Calculations with rVV10+SOC in VASP are used to locate the strain along [0001] under uniaxial stress at which the maximum atomic spin moment of MnB2 (P6/mmm) equals 2.08 μB to within 0.01 μB. Crystal structures were taken from earlier PBEsol relaxations. Runs are available only at -1.2, 0, +1.2 and +2.4 %.

At 0 %, the starting point, the result is 2.11 μB.

Since the result lies above the target and the direction of change is not yet known, a second run follows at +2.4 %: 2.17 μB.

From the last two runs, a straight line places the target at roughly -1.2 %, so the nearest available setting, -1.2 %, is run next and gives 2.08 μB.

This meets the target of 2.08 μB within the allowed deviation. No further runs are needed.